This record addresses the following question: which of 12 crystals of space group I4mm has a formation energy of -1.478 eV/atom, within 0.090 eV/atom? The formation energy is calculated for one candidate at a time with PBE in CP2K.

The mean atomic mass, known for all candidates, is given in the table below.

```
candidate  mean atomic mass (u)
ScGaInN3                  45.25
ZrMoO5                    38.17
InAuSn                   143.50
AlGaInN3                  42.26
KLaCrO4                   42.00
Ti2GePbO6                 47.16
NiCuRu                    74.44
KLaWO4                    60.83
KLaMoO4                   48.28
LaCo2SiGe                 71.50
Mn2Ag3Pd3                 94.09
TiCuPbO4                  54.66
```

For crystals of space group I4mm, earlier results indicate that mean atomic mass and formation energy mostly rise together. Candidates with a higher mean atomic mass are therefore expected to have a higher formation energy.

For InAuSn, the first crystal calculated, the formation energy is -0.033 eV/atom. As the result exceeds the target, the next candidate should have a lower mean atomic mass. Mn2Ag3Pd3, with 94.09 u, yields -0.168 eV/atom. To bring the result down, a crystal with a lower mean atomic mass is chosen, namely TiCuPbO4 at 54.66 u, and it yields -1.470 eV/atom. The search therefore ends with this crystal, having required three runs in total.